## Mean nearest-neighbour distance of InPd (CsCl type) as a function of pressure

For InPd (CsCl type), the pressure is sought at which the mean nearest-neighbour distance equals 2.7925 Å, within 0.0030 Å. Calculations with PBEsol, carried out in GPAW, provide the answer. The available settings are restricted to 0, 2.5, 5, 7.5 and 10 GPa, and no intermediate values can be computed.

A first calculation at 7.5 GPa yields 2.7663 Å. At this stage the result is too low. It is known that pressure usually brings the atoms closer together, and the search therefore moves to 5 GPa, where the value is 2.7797 Å. A straight line through the last two runs reaches the target at about 2.6 GPa. The nearest available setting is 2.5 GPa, which gives 2.7942 Å. The target is reached at 2.5 GPa, with 2.7942 Å. A total of three runs was needed.